# Mean nearest-neighbour distance of Cd2Ag3BiO6 (C2/m) as a function of biaxial strain in the (010) plane

For Cd2Ag3BiO6 (C2/m), the mean nearest-neighbour distance depends on biaxial strain in the (010) plane. Which value gives 2.104 Å, within 0.002 Å? mBEEF calculations in VASP 6.6.1 decide. The choice of settings is fixed. Calculations can be done at -3, -2, -1 and 0 %, and at no other values.

The search begins at 0 %, with a result of 2.122 Å. Our value is too high. Because stretching a crystal usually moves its atoms apart, the search moves toward -1 %. That run gives 2.104 Å. This is within the tolerance. The search ends.